At which share of P replaced by N does the lattice parameter a of Ga2AsP (P3m1) reach 3.846 Å, within 0.020 Å? Calculations with PBE in VASP answer this. Calculations can be run at 0, 33.3, 66.7 and 100 % and at no other settings.

The search starts at 66.7 % with a result of 3.743 Å. This is too low, and one run does not show which way to go, so a second run is made at 33.3 %. It gives 3.853 Å. The tolerance is met, which completes the search after two runs.